Search over pressure for a target density in CdCu2SnO4 (P-3m1)

This search looks for the pressure that brings the density of CdCu2SnO4 (P-3m1) to 7.023 g/cm³ within 0.020 g/cm³. All runs use PBE+D3(BJ) in GPAW. The available settings were limited to 0, 1, 2 and 3 GPa.

A first run is made at 0 GPa and gives 6.784 g/cm³. So far the result is too low, and because pressure raises the density, the search moves to 2 GPa. There the calculation gives 7.027 g/cm³. With this value inside the tolerance, the search stops after two runs. Interpolation between the runs puts the setting for exactly 7.023 g/cm³ at about 1.97 GPa.